**Search among crystals of four elements for a specified shear modulus**

A shear modulus of 22.81 GPa, within 5.00 GPa, was sought among 9 crystals of four elements by calculating one candidate at a time with PET-OMAD-S in UPET.

Earlier calculations have provided the volume per atom for each candidate. These values are given below.

```
candidate    structure  volume per atom (Å³)
MgIn4CdTe8       F-43m                 32.47
Cd2SiSnAs4        Aem2                 25.90
SnPb3Te2Se2       C2/m                 30.28
Si4GeSnC6           Cm                 11.47
YNb5VSn6          Cmm2                 20.35
KLiAg6Se4           Cm                 22.54
Ga7SbAs5P          R3m                 23.09
HfWCN             P3m1                 11.05
ZrSi5Ge5C           Cm                 20.07
```

The selection was guided by earlier results for crystals of four elements, in which a larger volume per atom is mostly accompanied by a lower shear modulus.

For ZrSi5Ge5C, the first candidate, the calculation gave 31.90 GPa.

As the value exceeded the target, YNb5VSn6, whose volume per atom is larger at 20.35 Å³, was calculated next and gave 72.55 GPa.

The calculation for YNb5VSn6 contradicted the rule of thumb by moving away from the target. Other factors besides the volume per atom are therefore involved, and the search was continued. As the value exceeded the target, Cd2SiSnAs4, whose volume per atom is larger at 25.90 Å³, was calculated next and gave 24.31 GPa.

This crystal is thus the one that was looked for, and no further candidates were calculated.